Which of 10 crystals of space group Pm has a mean nearest-neighbour distance of 2.56 Å, to within 0.02 Å? The mean nearest-neighbour distance is calculated for one candidate at a time, with r2SCAN in the unnamed code.

Each candidate is listed below together with its mean atomic mass, which is known in advance.

```
candidate     mean atomic mass (u)
Si4GeSnC2                       41
Co4Ni4Si5Ge3                    52
Li2Sb2SeS3                      54
TaCo3Ru3Mo                      95
TiNi6Ir2Si3                     72
YSc4InN6                        39
Cs4Sn4Br5Cl7                    83
Si5GeP8                         33
Nb2PtIrMo4                     120
TaNb7C2N2                       74
```

For crystals of space group Pm, previous calculations suggest that the mean atomic mass and the mean nearest-neighbour distance tend to rise together. We choose the next candidate on that basis.

First, Si4GeSnC2 is calculated, giving a mean nearest-neighbour distance of 2.05 Å. Too low. A higher mean atomic mass should help, so TaCo3Ru3Mo is next, with a mean atomic mass of 95 u. It gives 2.56 Å. This is the crystal we were looking for, so the search stops here.